Among 16 crystals with the Heusler structure, one with a bulk modulus of 234.30 GPa, within 8.00 GPa, is to be found. Candidates are calculated one at a time with PBEsol in Quantum ESPRESSO 7.5.

Known formation energy of the candidates, from previous calculations:

```
candidate,formation energy (eV/atom)
Sr2AuP,-0.894
Al2CoCu,-0.370
Mg2AgRh,-0.343
NaLi2P,-0.559
IrWGe2,0.106
TiTaCu2,0.076
HfZnAu2,-0.470
Ca2AuP,-0.921
Sc2ZnCd,-0.334
Ba2AuP,-0.863
TiV2W,-0.007
HfAlAu2,-0.545
AlRu2Mo,-0.289
YInAu2,-0.739
Ga2IrRu,-0.425
ScNi2Sn,-0.593
```

Earlier results for crystals with the Heusler structure show that those with a higher formation energy mostly have a higher bulk modulus. This was used to guide the choice.

The search starts with Ca2AuP, for which a bulk modulus of 60.87 GPa is obtained.

The result is too low, so a crystal with a higher formation energy is taken next: TiV2W, with -0.007 eV/atom. It gives 202.52 GPa.

Too low. Next comes IrWGe2, whose formation energy is higher (0.106 eV/atom). Result: 233.76 GPa.

The target of 234.30 GPa is met by this crystal. The search is complete after three runs.